# Searching crystals that contain lead for a wanted minimum direct gap

We search 14 crystals that contain lead for a minimum direct gap of 2.0 eV, allowing 0.1 eV either way. One candidate at a time, the minimum direct gap is calculated with rev-vdW-DF2 in VASP 6.6.1. Earlier calculations provide the formation energy of every candidate, as listed here.

| candidate | structure | formation energy (eV/atom) |
|---|---|---|
| PbC2O4 | P-1 | -1.32 |
| ZnPb2I6 | P3m1 | -0.85 |
| BePb4Se4S | I4mm | -0.45 |
| MgPbO2 | Amm2 | -1.74 |
| Pb4Bi4Te5Se5 | Pm | -0.37 |
| PbO | Pbcm | -1.24 |
| Pb2SeS | P4/nmm | -0.61 |
| MgPbO2 | P4/nmm | -1.87 |
| ZnPbSe2 | Cm | -0.43 |
| PbO | Pmn2_1 | -1.22 |
| GePbI2F2 | R-3m | -1.31 |
| Pb2O3 | Cmcm | -1.13 |
| MgPb2O3 | P4mm | -1.62 |
| ScNbPb2O6 | Pmm2 | -2.51 |

Among crystals that contain lead, a higher formation energy usually goes with a smaller minimum direct gap, according to earlier results. This helps us decide which candidate to try next.

The first candidate is ZnPbSe2, and its minimum direct gap comes out at 1.0 eV. Too low. The next candidate should have a lower formation energy, so we pick GePbI2F2, with -1.31 eV/atom, and get 2.1 eV. So this crystal is the one we were searching for, and we can stop here.